Screening crystals of four elements by their minimum direct gap

The task is to find, among 12 crystals of four elements, one with a minimum direct gap of 1.509 eV (within 0.100 eV). Candidates are calculated one by one using r2SCAN in the unnamed code.

For reference, the table below gives the mean nearest-neighbour distance of the candidates, taken from earlier calculations.

<table>
<tr><th>candidate</th><th>structure</th><th>mean nearest-neighbour distance (Å)</th></tr>
<tr><td>ZrSiN2O</td><td>Cc</td><td>1.73</td></tr>
<tr><td>HfSiSn2O8</td><td>Pm</td><td>1.94</td></tr>
<tr><td>YAlIn2N4</td><td>I4/mmm</td><td>2.15</td></tr>
<tr><td>Mg2Zn2CdSe5</td><td>I-4m2</td><td>2.52</td></tr>
<tr><td>Pb4Te2SeS</td><td>P4/mmm</td><td>3.17</td></tr>
<tr><td>ScInCu2O4</td><td>P-3m1</td><td>1.90</td></tr>
<tr><td>Ca2CdHgS4</td><td>P3m1</td><td>2.60</td></tr>
<tr><td>Ba2InSbO6</td><td>P4/mmm</td><td>2.18</td></tr>
<tr><td>YInTeSe</td><td>Ima2</td><td>2.95</td></tr>
<tr><td>Cd2Pb3Te3Se2</td><td>Cm</td><td>2.82</td></tr>
<tr><td>YSc2GaN4</td><td>I4/mmm</td><td>2.18</td></tr>
<tr><td>Na3Y2ScO6</td><td>C2/m</td><td>2.25</td></tr>
</table>

Among crystals of four elements, a larger mean nearest-neighbour distance has mostly gone with a smaller minimum direct gap in earlier results. That guides the choice here. The first candidate is ZrSiN2O. Its minimum direct gap comes out at 3.815 eV. The last result sits above the target. Next comes Mg2Zn2CdSe5, with its larger mean nearest-neighbour distance of 2.52 Å, and it gives 1.985 eV. The linear estimate is a mean nearest-neighbour distance of about 2.73 Å. Cd2Pb3Te3Se2, whose mean nearest-neighbour distance is 2.82 Å, comes nearest and gives 1.460 eV. Found it after three runs. The search ends.